# Matching a required band gap across films that contain zinc

Using PBE in Quantum ESPRESSO, we calculated the band gap for one candidate at a time in order to find which of 14 films that contain zinc reaches 1.88 eV within 0.10 eV.

The table below gives the mean nearest-neighbour distance of every candidate as known from previous calculations.

```json
[
  {"candidate": "ZnSnO3(0001)", "crystal structure": "R-3", "film": "4.8 Å", "mean nearest-neighbour distance (Å)": 1.95},
  {"candidate": "ZnHgSe2(11-20)", "crystal structure": "P3m1", "film": "6.3 Å", "mean nearest-neighbour distance (Å)": 2.49},
  {"candidate": "MgZn4S5(11-20)", "crystal structure": "R3m", "film": "7.8 Å", "mean nearest-neighbour distance (Å)": 2.31},
  {"candidate": "Mg3ZnO4(11-20)", "crystal structure": "R-3m", "film": "6.0 Å", "mean nearest-neighbour distance (Å)": 2.01},
  {"candidate": "ZnHgBiBr(11-20)", "crystal structure": "P3m1", "film": "9.4 Å", "mean nearest-neighbour distance (Å)": 2.69},
  {"candidate": "ZnS(11-20)", "crystal structure": "R3m", "film": "7.7 Å", "mean nearest-neighbour distance (Å)": 2.29},
  {"candidate": "Zn3CuAg(11-20)", "crystal structure": "P3m1", "film": "8.5 Å", "mean nearest-neighbour distance (Å)": 2.54},
  {"candidate": "Mg2ZnCdO4(11-20)", "crystal structure": "R3m", "film": "7.8 Å", "mean nearest-neighbour distance (Å)": 1.98},
  {"candidate": "CaZnCd(010)", "crystal structure": "Ima2", "film": "16.0 Å", "mean nearest-neighbour distance (Å)": 2.85},
  {"candidate": "Zn2Hg2SeS3(11-20)", "crystal structure": "P3m1", "film": "4.1 Å", "mean nearest-neighbour distance (Å)": 2.36},
  {"candidate": "ZnAl2(0001)", "crystal structure": "–", "film": "7 Å, Al at the surface", "mean nearest-neighbour distance (Å)": 2.63},
  {"candidate": "MgZnSn2O6(0001)", "crystal structure": "–", "film": "10 Å, Zn at the surface", "mean nearest-neighbour distance (Å)": 2.01},
  {"candidate": "ZnSiO3(100)", "crystal structure": "C2/m", "film": "11.8 Å", "mean nearest-neighbour distance (Å)": 1.82},
  {"candidate": "Zn3Te2S(010)", "crystal structure": "Cm", "film": "12.6 Å", "mean nearest-neighbour distance (Å)": 2.46}
]
```

Earlier data for films that contain zinc suggest that the mean nearest-neighbour distance and the band gap vary in opposite directions: where the mean nearest-neighbour distance is larger, the band gap is mostly smaller. The choice of candidates followed this pattern.

The search started with Zn3Te2S(010), yielding 1.43 eV.

Since the value was too low, MgZn4S5(11-20) was calculated next, its mean nearest-neighbour distance of 2.31 Å being smaller. The result was 2.68 eV.

Fitting a straight line to the last two results suggests a mean nearest-neighbour distance of roughly 2.41 Å. Zn2Hg2SeS3(11-20), at 2.36 Å, is the closest of the candidates left and gave 1.81 eV.

As the value lies within the tolerance, this is the crystal sought, found after three runs.